Which crystal should we pick? The candidates are 8 sheets that contain tellurium. The goal is an electron affinity of 4.404 eV, within 0.020 eV. We compute the electron affinity of each candidate separately, with PBE in Quantum ESPRESSO. Before these calculations, each structure was relaxed with PBE+D3(BJ). Each candidate's band gap is known from earlier calculations. The table lists them.

| candidate | form | band gap (eV) |
|---|---|---|
| BiSbTeSe2 | 3 layers | 0.485 |
| Hf3Te2SeS3 | single layer | 0.157 |
| Sc2Te3 | 3 layers | 0.258 |
| BiSbTe3 | single layer | 0.870 |
| Bi2TeSe2 | single layer | 1.183 |
| Bi2Te3 | 2 layers | 0.562 |
| ZrTeSe | 3 layers | 0.251 |
| MnBi2Te2Se2 | 2 layers | 0.472 |

We can use a trend seen in sheets that contain tellurium. Those with a larger band gap mostly have a smaller electron affinity.

We start with Sc2Te3. The result is 4.894 eV. Too high, so the next pick has a larger band gap. That is Bi2Te3, at 0.562 eV, and it comes out at 4.409 eV. This crystal meets the target, 4.404 eV, and we stop after two runs.